For WSi2 (I4/mmm), we searched for the biaxial strain in the (110) plane that brings the density to 9.86 g/cm³, allowing a deviation of 0.01 g/cm³, using HSE06 as implemented in the unnamed plane-wave code. Runs are available at -0.5, 0, +0.5 and +1 % and at no other settings.

A first run at -0.5 % returns 10.02 g/cm³. The value so far is too high. Since stretching a crystal usually lowers its density, the next run moved to 0 %, which gave 9.94 g/cm³. From a straight line through the last pair of results, the target should be reached near +0.50 %. The nearest setting available to us is +0.5 %, and it yields 9.86 g/cm³. The run at +0.5 % gives 9.86 g/cm³, which meets the target, so we stop here after three runs.

We list the complete sequence of runs below, from first to last.

```json
[
  {"strain (%)": -0.5, "density (g/cm³)": 10.02},
  {"strain (%)": 0, "density (g/cm³)": 9.94},
  {"strain (%)": 0.5, "density (g/cm³)": 9.86}
]
```